## Crystals of space group I-4m2: search for a given basal-plane lattice thermal conductivity at 300 K

Among 11 crystals of space group I-4m2, we looked for a basal-plane lattice thermal conductivity at 300 K of 130.22 W/(m K) to within 5.00 W/(m K), calculating one candidate at a time with PET-OMAD-S in UPET.

The mean atomic mass was already known for every candidate and is listed below.

```json
[
  {"candidate": "AlGa2SbP2", "mean atomic mass (u)": 58.4},
  {"candidate": "In2CuAsTe2", "mean atomic mass (u)": 103.9},
  {"candidate": "AlB2AsP2", "mean atomic mass (u)": 30.9},
  {"candidate": "AlIn2P3", "mean atomic mass (u)": 58.3},
  {"candidate": "KLiZnTe2", "mean atomic mass (u)": 73.3},
  {"candidate": "AlGa2AsP2", "mean atomic mass (u)": 50.5},
  {"candidate": "Ga2InN3", "mean atomic mass (u)": 49.4},
  {"candidate": "Al2InAsP2", "mean atomic mass (u)": 50.9},
  {"candidate": "ScAl2N3", "mean atomic mass (u)": 23.5},
  {"candidate": "Ga2InP3", "mean atomic mass (u)": 57.9},
  {"candidate": "Al3As2N", "mean atomic mass (u)": 40.8}
]
```

Earlier results had shown that, for crystals of space group I-4m2, the mean atomic mass and basal-plane lattice thermal conductivity at 300 K mostly move in opposite directions, a higher mean atomic mass going with a lower basal-plane lattice thermal conductivity at 300 K. This informed the choice.

1. The first candidate was AlIn2P3, and its basal-plane lattice thermal conductivity at 300 K came out as 32.45 W/(m K).
2. The value was below the target. We moved to a lower mean atomic mass and took ScAl2N3 (23.5 u), which gave 126.10 W/(m K).

It was within the tolerance, so this crystal was the one sought and the search stopped.